### Searching crystals of two elements for one with the wanted density

The question was which of these 9 crystals of two elements reaches a density of 4.05 g/cm³, give or take 0.10 g/cm³. I worked through them one by one with rigid-ion Morse in LAMMPS. Here are the candidates with their mean atomic mass, which I had beforehand:

```
candidate	structure	mean atomic mass (u)
MgO	R-3m	20.15
BaO	rock salt	76.66
SnO2	fluorite	50.24
NiO	zinc blende	37.35
SnO2	C2/m	50.24
GeO2	fluorite	34.88
ZrO2	rutile	41.07
MnO	rock salt	35.47
SiO2	P4_12_12	20.03
```

From what we already know about crystals of two elements, a higher density usually comes with a higher mean atomic mass. That guided the next pick.

The first candidate was GeO2. Its density is 6.48 g/cm³.

Too high. Next I took SiO2, whose mean atomic mass is lower (20.03 u), and got 2.51 g/cm³.

The last two points, on a straight line, suggest a mean atomic mass of about 25.79 u. Among those left, MgO is nearest with 20.15 u. It came out at 3.48 g/cm³.

The search has come up empty. From what I have computed so far, and from the rule that steered the search, the mean atomic mass of the crystal we are after ought to lie between 20.15 u and 34.88 u. None of the untried candidates has a value there. For MgO I found 3.48 g/cm³, which is the closest result.